**Worked exercise: finding the biaxial strain in the (001) plane that gives ZrW2 (cubic Laves) a chosen mean nearest-neighbour distance**

Our target is a mean nearest-neighbour distance of 2.800 Å for ZrW2 (cubic Laves), with a tolerance of 0.005 Å. The quantity to vary is the biaxial strain in the (001) plane. Calculations are done with PBE in VASP 6.6.1. The allowed settings are -3.6, -2.4, -1.2 and 0 %, and no others.

A first calculation at −1.2 % yields 2.831 Å.
We have a value that is too high. It is known that stretching a crystal usually moves its atoms apart. That points the search toward −2.4 %. With −2.4 % we obtain 2.799 Å.
This is within the tolerance. The search ends here.
A finer estimate by interpolation puts exactly 2.800 Å at about −2.36 %.